We look among 11 crystals of three elements for one with a mean nearest-neighbour distance of 2.355 Å, within 0.030 Å. The candidates are calculated one after the other with MACE-MPA-0, using MACE 0.3.16.

The candidates, with their known mean atomic mass, are listed in the following table.

<table>
<tr><th>candidate</th><th>mean atomic mass (u)</th></tr>
<tr><td>SrZnO2 (Cmcm)</td><td>46.2</td></tr>
<tr><td>TaCuO3 (R-3c)</td><td>58.5</td></tr>
<tr><td>AlAgSe2 (R-3m)</td><td>73.2</td></tr>
<tr><td>Ba2ZnBi2 (Ibam)</td><td>151.6</td></tr>
<tr><td>Zn2SeS (Pmc2_1)</td><td>60.4</td></tr>
<tr><td>Mg4Se3S5 (P1)</td><td>41.2</td></tr>
<tr><td>Hf2ZnPt (P4mm)</td><td>154.4</td></tr>
<tr><td>Ge4TeS3 (Pm-3m)</td><td>64.3</td></tr>
<tr><td>Al2CoIr (Heusler)</td><td>76.3</td></tr>
<tr><td>Ti3AlN4 (R-3m)</td><td>28.3</td></tr>
<tr><td>MgZn5S6 (R3)</td><td>45.3</td></tr>
</table>

Earlier results for crystals of three elements show that those with a higher mean atomic mass mostly have a larger mean nearest-neighbour distance. This guides the choice of the next candidate.

We start with Ti3AlN4. Its mean nearest-neighbour distance is 2.074 Å. That is too low, so the next candidate is a crystal with a higher mean atomic mass: Ge4TeS3, whose mean atomic mass is 64.3 u. It gives 2.805 Å. The last two results, taken on a straight line, point to a mean atomic mass of about 42.1 u. We therefore take Mg4Se3S5, whose mean atomic mass of 41.2 u is nearest, and obtain 2.352 Å. Since this agrees with 2.355 Å, the crystal sought has been found, after three runs.